How the volume per atom of In2CdO4 (spinel) depends on biaxial strain in the (110) plane: status of the search

I am looking for the biaxial strain in the (110) plane at which the volume per atom of In2CdO4 (spinel) comes to 14.77 Å³ (within 0.02 Å³), using PET-OMat-S in UPET. For this question I am limited to the settings 0, +0.75, +1.5 and +2.25 %, and I cannot place runs between them.

My first calculation was at +0.75 %. The result is 14.64 Å³. The value so far was too low. Since stretching a crystal usually gives it more volume, I moved to +2.25 %, on the side this points to, and obtained 14.88 Å³. The linear estimate from the last two runs is about +1.56 %. At +1.5 %, the nearest setting I can use, the result is 14.76 Å³. With that, the target of 14.77 Å³ is met within the tolerance, after three runs in total.